# Picking a crystal by its minimum direct gap: a look at crystals that contain carbon

Here the goal is a minimum direct gap of 1.5 eV, to within 0.1 eV, and the candidates are 13 crystals that contain carbon. Using HSE06 in the unnamed plane-wave code, we calculate them one at a time. For the geometry, an earlier relaxation with PBE was used. The mean atomic mass of every candidate is already known:

| candidate | structure | mean atomic mass (u) |
|---|---|---|
| SiC3 | R3m | 16.03 |
| ZrSiC2 | P6_3mc | 35.83 |
| HfSiC2 | P6_3mc | 57.65 |
| KCdCO3F | P-6m2 | 32.93 |
| SiSn3C4 | P-43m | 54.03 |
| ZrC | R3m | 51.62 |
| Sc2CO | R3m | 29.48 |
| SnC | R3m | 65.36 |
| Si4SnC5 | R3m | 29.11 |
| ZrSi4C5 | R3m | 26.36 |
| CO2 | P4_12_12 | 14.67 |
| Si6SnC7 | R3m | 26.52 |
| ScIn3C3 | P6_3/mmc | 60.78 |

For crystals that contain carbon, earlier results show that mean atomic mass and minimum direct gap tend to move in opposite directions: a higher mean atomic mass mostly means a smaller minimum direct gap. We use this to pick the next candidate. We start with KCdCO3F, which comes out at 3.6 eV. The value lies above the target. A crystal with a higher mean atomic mass should help, so ZrC (51.62 u) is next, giving 1.4 eV. With this result, the search is over: this is the crystal we wanted, found after two runs.